The minimum direct gap of CdZnS2 (P3m1) as a function of biaxial strain in the (0001) plane

At which biaxial strain in the (0001) plane does the minimum direct gap of CdZnS2 (P3m1) reach 1.98 eV, within 0.01 eV? Calculations with HSEsol in the unnamed plane-wave code are used to answer this. The structures used here are those obtained from a preceding relaxation with PBE. Calculations are available at -4.5, -3, -1.5 and 0 % and at no other settings.

Starting at 0 % gives a value of 2.20 eV. Too high a value from the first run, made at the end of the available range, leaves only one direction open. The next run therefore uses −3 % and gives 2.09 eV. Since the value moved towards the target without getting there, −4.5 %, further in the same direction, is tried next and gives 1.98 eV. Since this falls within the tolerance, the search is complete.